### A search among sheets that contain iodine for a chosen electron affinity

The question was which of 10 sheets that contain iodine had an electron affinity of 3.74 eV, within 0.07 eV. The electron affinity was calculated with r2SCAN+D3(BJ) in GPAW 26.7.0, one candidate at a time. The table below lists the band gap of the candidates, taken from earlier calculations.

```
candidate                            form  band gap (eV)
BiIO                             2 layers           1.92
HgI2                         single layer           2.30
ZnI2                             3 layers           3.06
Cd2I3Cl                          3 layers           2.48
CuI                    parallel, I over I           2.32
MgI2                         single layer           4.32
CdI2                             2 layers           2.81
BiSbI6                       single layer           2.59
PbI2       turned 180°, I over a deeper I           2.85
Mg3ICl5                      single layer           5.86
```

Earlier results for sheets that contain iodine had shown that those with a larger band gap mostly had a smaller electron affinity, and this guided the choice.

Starting with BiIO, the calculation gave 4.67 eV. The result exceeded the target, and a candidate with a larger band gap was chosen, PbI2 at 2.85 eV. This gave 3.73 eV. This crystal was therefore the one sought, and the search ended after two runs.